We search 10 crystals of space group Immm for one with a mean nearest-neighbour distance of 2.6954 Å, within 0.0300 Å. Each candidate is calculated separately with SevenNet-l3i5 in SevenNet 0.13.0.

For all candidates, the mean atomic mass is known in advance:

```
candidate     mean atomic mass (u)
Ta3CrO8                      60.24
VPt2                        147.03
Sc4InN5                      36.47
TaNb2N3                      68.13
V3CrO8                       27.73
Ca2CuO3                      31.95
AlGaIn2Te3Se                 98.51
YCr2B6                       28.64
Zr2SN2                       48.50
Nb3CrO8                      38.23
```

Earlier results for crystals of space group Immm show that a higher mean atomic mass mostly goes with a larger mean nearest-neighbour distance. This guides the choice. The first candidate is TaNb2N3. Its mean nearest-neighbour distance comes out as 2.1669 Å. That falls short. A higher mean atomic mass should help, so we take VPt2 with 147.03 u. It yields 2.7081 Å. That is the crystal we were after. The search ends.